Calculations with PBE+D3(BJ) in VASP 6.6.1, one candidate at a time, are used to find which of 12 crystals that contain magnesium has an elastic constant C44 of 33 GPa, allowing 2 GPa. What earlier calculations tell us about the mean nearest-neighbour distance of the candidates is summarised in this table.

| candidate | structure | mean nearest-neighbour distance (Å) |
|---|---|---|
| MgTe | rock salt | 2.9368 |
| Mg2AsI | R3m | 2.6020 |
| CaMgHN | I4_1md | 2.1978 |
| MgI2 | CdI2 type | 2.9107 |
| MgAgF3 | cubic perovskite | 2.1329 |
| Mg2SbI | R3m | 2.7633 |
| KMgF3 | cubic perovskite | 2.1702 |
| MgI2 | R-3m | 2.9106 |
| MgS | zinc blende | 2.4348 |
| MgSiN2 | R3m | 1.7824 |
| MgHgI4 | P-4m2 | 2.7886 |
| Mg2SiSe6S | R3 | 2.3257 |

Earlier results for crystals that contain magnesium offer a useful guide: among them, a larger mean nearest-neighbour distance mostly goes with a lower elastic constant C44. That pattern shapes the choice of which candidate to try.

1. The search starts with MgS, which gives 29 GPa.
2. The result falls short, which calls for a crystal with a smaller mean nearest-neighbour distance. The choice falls on Mg2SiSe6S, at 2.3257 Å, and the calculation gives 12 GPa.
3. Mg2SiSe6S breaks the rule of thumb by moving away from the target, so more than the mean nearest-neighbour distance must be at work. The search continues nonetheless. Being too low, the result points towards a smaller mean nearest-neighbour distance, so MgAgF3 is tried next. Its mean nearest-neighbour distance is 2.1329 Å, and it yields 34 GPa.

That falls inside the tolerance, so this is the crystal the search set out to find.